# Finding a crystal with a given density among crystals that contain tellurium

The question is which of 12 crystals that contain tellurium has a density of 5.645 g/cm³, within 0.200 g/cm³. The density is calculated for one candidate at a time, with r2SCAN in the unnamed code.

The following table gives one known value per candidate, the mean atomic mass.

```
candidate      structure  mean atomic mass (u)
ZnCdHgTe3           P3m1                126.86
In2Cu2Te3S            C2                 96.45
MgTe         zinc blende                 75.95
Hg3SnTe2S2        P4/mmm                129.97
ZnPbTe2              R3m                131.94
Zn3CdTe2Se2         P3m1                 90.21
TaRe3Te4S4           R3m                114.85
Al2TeSeS              Cc                 58.52
PdPt3Te5Se3           R3                130.55
Sr3TeO6              R-3                 48.65
Na3VTe4            P-43m                 78.79
GeSb2Te4           I-4m2                118.08
```

Among crystals that contain tellurium, a higher mean atomic mass mostly goes with a higher density. Earlier results show this. We use it to choose the next candidate. The first crystal tried is GeSb2Te4. The result is 6.165 g/cm³. The value is too high. We therefore choose a crystal with a lower mean atomic mass. That crystal is In2Cu2Te3S, with 96.45 u. It gives 5.762 g/cm³. This value is close enough to 5.645 g/cm³. The search is complete after two runs.